Finding the biaxial strain in the (0001) plane that gives TiCdN2 (R-3m) a set minimum direct gap

Which biaxial strain in the (0001) plane gives TiCdN2 (R-3m) a minimum direct gap of 1.087 eV, within 0.004 eV? Runs with PBEsol in Quantum ESPRESSO 7.5 settle it. Only -0.8, 0, +0.8 and +1.6 % are available as settings for the runs.

The first run, at 0 %, gives 1.139 eV.

That is too high, and one run does not show which way to go, so a second run follows at +1.6 %: 1.084 eV.

The result is close enough to 1.087 eV, and the search ends here.